# Finding the biaxial strain in the (0001) plane that gives AlBN2 (P3m1) a chosen mean nearest-neighbour distance

The task is to find the biaxial strain in the (0001) plane at which the mean nearest-neighbour distance of AlBN2 (P3m1) reaches 1.667 Å, within 0.001 Å. We answer this with PET-OMat-S calculations in UPET. Runs are limited to -3, -1.5, 0, +1.5 and +3 %, and no other setting can be chosen.

We start at 0 % and obtain 1.674 Å.

The current value is too high. Since stretching a crystal usually moves its atoms apart, the next setting has to lie on the side that corrects this, which is −1.5 %. It gives 1.667 Å.

That is close enough to 1.667 Å to fall within the tolerance, and the search stops after two runs.